## Finding the right biaxial strain in the (0001) plane for a chosen maximum zone-centre phonon frequency without LO shift in ZnS (P6_3mc)

The goal is a maximum zone-centre phonon frequency without LO shift of 334.92 cm⁻¹ for ZnS (P6_3mc), give or take 0.60 cm⁻¹. The question is what biaxial strain in the (0001) plane gets there. We use PBEsol calculations in GPAW to find out. Runs were possible at a fixed set of settings only. These were -1.6, -0.8, 0, +0.8 and +1.6 %.

A first calculation at 0 % gives 339.81 cm⁻¹. That is too high. One run does not show which way to go, so we try +0.8 %. It gives 336.46 cm⁻¹. The value moved toward the target but stopped short. The next run, at +1.6 %, gives 333.43 cm⁻¹. The search ends without a match. The target of 334.92 cm⁻¹ lies between the results for +0.8 % and +1.6 %, two neighbouring settings. Neither result is within the tolerance. The closest is +1.6 %, with 333.43 cm⁻¹. A straight line between the two results reaches the target at about +1.21 %.